**The biaxial strain in the (010) plane at which W2TeS3 (Imm2) attains a specified minimum direct gap**

The minimum direct gap of W2TeS3 (Imm2) is to be brought to 0.89 eV, within 0.02 eV, by adjusting the biaxial strain in the (010) plane. All runs use PBE+D3(BJ) in VASP. Calculations are available only at the following settings: -1.2, 0, +1.2 and +2.4 %.

Starting at 0 %, the value obtained is 0.77 eV. This is too low. As a single run does not show which direction to take, a second run is made at +1.2 %. It gives 0.60 eV. A straight line through the last two runs reaches the target at about -0.8 %. The nearest available setting, -1.2 %, gives 0.88 eV. The value is sufficiently close to the target of 0.89 eV, and the search is complete after three runs.